The task is to find the strain along [100] under uniaxial stress that brings the mean nearest-neighbour distance of Mg2Zn2Si4P3N5 (P1) to 1.9406 Å, within 0.0006 Å. Each run is a PET-OMat-S calculation in UPET 0.3.1. Runs are available only at -2, -1, 0, +1 and +2 %.

The starting point is +2 %. There the value is 1.9508 Å. So far the value is too high. We know that stretching a crystal usually moves its atoms apart. The search therefore moves to 0 %. The result is 1.9446 Å.

A straight line through the last two runs reaches the target at about −1.3 %. The nearest available setting is −1 %. It gives 1.9416 Å. We moved in the right direction, but too little. The next setting, −2 %, goes further. The result is 1.9388 Å. −2 % and −1 % are neighbouring settings. The target of 1.9406 Å lies between their results. Neither result is within the tolerance. The closest run is −1 %, at 1.9416 Å. A straight line between the two results reaches the target at about −1.4 %.